# Screening crystals that contain zinc for a chosen mean nearest-neighbour distance

Let's find a crystal among 11 crystals that contain zinc whose mean nearest-neighbour distance is 2.38 Å, within 0.02 Å. We run UPET with PET-OMat-S on one candidate at a time.

We don't have to calculate the mean atomic mass. It is already known for all candidates:

```
candidate	mean atomic mass (u)
ZnCr2Se4 (spinel)	69.32
Zn5HgTe4Se2 (P3m1)	99.65
ZnPdO2 (R-3m)	50.95
Mn3Zn (I4/mmm)	57.55
Zn5HgSe2S4 (P3m1)	67.81
Ba2ZnMoO6 (Fm-3m)	53.20
Zn2PbSe2S (P-3m1)	87.99
Zn2TeS (P3m1)	72.60
ZnFeCuMo (P4mm)	70.18
NbV2Zn (Ama2)	65.04
ZnCd3Te2Se2 (Cmm2)	101.97
```

We can use a trend from earlier results: among crystals that contain zinc, the mean atomic mass and the mean nearest-neighbour distance mostly rise together. So when the mean nearest-neighbour distance should be larger, we pick a candidate whose mean atomic mass is higher. We start with Zn2TeS, and its mean nearest-neighbour distance comes out as 2.45 Å. The result exceeds the target. The next choice, Zn5HgSe2S4, has a lower mean atomic mass of 67.81 u and gives 2.39 Å. This is the crystal we were looking for, so the search ends here.